Among 8 crystals that contain selenium, a crystal with an effective electron mass of 0.544 mₑ, within 0.006 mₑ, was sought. Candidates were calculated one after another with PBEsol+D3(BJ) in GPAW. Before these calculations, all structures had been relaxed using PBEsol.

Values of the band gap, taken from earlier calculations, were available for all candidates and are listed below.

| candidate | band gap (eV) |
|---|---|
| Zn10TeSe8S (Cm) | 0.9 |
| Zn4SeS3 (P-43m) | 1.8 |
| Zn4CdSe5 (R3m) | 0.8 |
| BeCdSeS (P3m1) | 0.9 |
| Cd3SeS2 (I-4m2) | 0.8 |
| MgZnSe2 (R3m) | 1.5 |
| Ge3SnSe8 (C2) | 1.3 |
| CaSeO4 (I4_1/a) | 3.4 |

For crystals that contain selenium, earlier results showed that the effective electron mass was mostly larger where the band gap was larger. The search made use of this.

Calculation began with Cd3SeS2, whose effective electron mass came out at 0.086 mₑ. This was too low, so a crystal with a larger band gap came next: CaSeO4, with 3.4 eV. It gave 0.546 mₑ. This crystal met the tolerance, and the search stopped after two runs.